## Search of crystals that contain palladium for a given maximum atomic spin moment

Which of 11 crystals that contain palladium has a maximum atomic spin moment of 0.9 μB, within 0.1 μB? The maximum atomic spin moment is calculated with r2SCAN in Quantum ESPRESSO, one candidate at a time. Geometries come from a prior relaxation with PBEsol. The table lists the density of states near the Fermi level of each candidate, as obtained in earlier calculations.

```
candidate,DOS within 0.2 eV of the Fermi level (states/eV per atom)
MnFeNiPd (P4mm),0.553
Ni2PdPt (Pmm2),1.269
CoPd (P4/mmm),0.805
BaMnPd2 (P4/mmm),0.384
Fe6NiPd (P4/mmm),0.634
NiPd (P-3m1),1.624
Fe2PdPt (I4/mmm),0.557
Fe4Ni2PdPt (Pmm2),0.613
FePdPt2 (Pmmm),0.633
MnFe6Pd (P4/mmm),0.636
FeCoNiPd (Pmmm),0.526
```

Among crystals that contain palladium, those with a higher density of states near the Fermi level have mostly had a smaller maximum atomic spin moment in earlier results, and the choice of candidates follows this. Starting with Fe4Ni2PdPt gives 3.3 μB. This is too high, so a crystal with a higher density of states near the Fermi level comes next: Ni2PdPt, with 1.269 states/eV per atom. It gives 0.9 μB. The value falls inside the tolerance, so the search stops with this crystal.